A formation energy of −0.28 eV/atom, within 0.01 eV/atom, is the target for a search among 8 crystals that contain phosphorus. The calculations use MACE-MPA-0+D3(BJ) in MACE, one candidate after another. The volume per atom of each candidate is known from earlier calculations and is listed below.

```
candidate	structure	volume per atom (Å³)
Ge2AsP	Cm	21.884
B4PN3	P-43m	7.450
AlIn3P4	P3m1	24.373
Ga2PN	Pmn2_1	15.319
B4P3N	P-43m	10.178
Zn4Sn4SbP7	P1	23.488
AlGaInP3	C222	22.045
Al2Ga2InP5	Pm	21.300
```

The search is guided by a trend seen in earlier results for crystals that contain phosphorus: where the volume per atom is larger, the formation energy is mostly higher as well.

The first candidate is B4P3N, with a formation energy of −0.30 eV/atom. The value is too low. With a larger volume per atom of 15.319 Å³, Ga2PN is next and gives −0.27 eV/atom. This crystal meets the target of −0.28 eV/atom within the tolerance and is the one that was looked for.